Which of 16 crystals of space group Imm2 that contain nitrogen has a formation energy of -1.4643 eV/atom, to within 0.0500 eV/atom? We calculate the formation energy with PBEsol in VASP 6.6.1, one candidate at a time.

We already have the volume per atom for each candidate from previous calculations:

| candidate | volume per atom (Å³) |
|---|---|
| YAlInN3 | 11.84 |
| CaGe6N8 | 13.59 |
| HfTiMoN3 | 10.22 |
| TaNb5N6 | 10.65 |
| GaIn4N5 | 14.61 |
| SrGe6N8 | 13.57 |
| Hf2TiNb2C2N3 | 10.89 |
| Ga7As2P3N2 | 17.91 |
| BaGe6N8 | 13.78 |
| B5P3N2 | 9.10 |
| Ga3AsN2 | 14.43 |
| HfTiWN3 | 10.24 |
| Hf2TiCN2 | 11.01 |
| YGa3InN5 | 11.10 |
| Sc3AlInN5 | 10.96 |
| Ti2VCN2 | 9.18 |

Earlier results for crystals of space group Imm2 that contain nitrogen show that those with a larger volume per atom mostly have a higher formation energy. This guides the choice of the next candidate.

The search begins with HfTiWN3, which gives -1.3464 eV/atom. Too high. The next candidate, HfTiMoN3, has a smaller volume per atom (10.22 Å³) and gives -1.4428 eV/atom. Since the result lies within the tolerance, this is the crystal sought and no further candidates need checking.